The aim here is to find the biaxial strain in the (10-10) plane that gives NbN (NiAs type) a maximum zone-centre phonon frequency without LO shift of 700 cm⁻¹, within 3 cm⁻¹. All runs use PBEsol, in Quantum ESPRESSO 7.5. Runs are available only at -3, -2, -1 and 0 %.

The first setting is -1 %. It gives 680 cm⁻¹. This is too low. One run does not show which way to go. So a second run is made at 0 %. It gives 661 cm⁻¹.

A linear estimate from the last two runs puts the target near -2.1 %. The closest available setting is -2 %, which gives 699 cm⁻¹. The result is close enough to the target. The search took three runs.